For FeNi (P4/mmm), the strain along [100] under uniaxial stress is sought at which the volume per atom equals 10.964 Å³ to within 0.007 Å³. Each run uses PBEsol in GPAW 26.7.0. The available settings are limited to -0.75, 0, +0.75 and +1.5 %.

A first calculation at 0 % gives 10.879 Å³. It is known that stretching a crystal usually gives it more volume. With the value so far too low, the search moves to +0.75 %, which yields 10.927 Å³.

The last two runs, joined by a straight line, point to about +1.33 %. At +1.5 %, the nearest available setting, the result is 10.969 Å³. With this result inside the tolerance, the search is complete after three runs.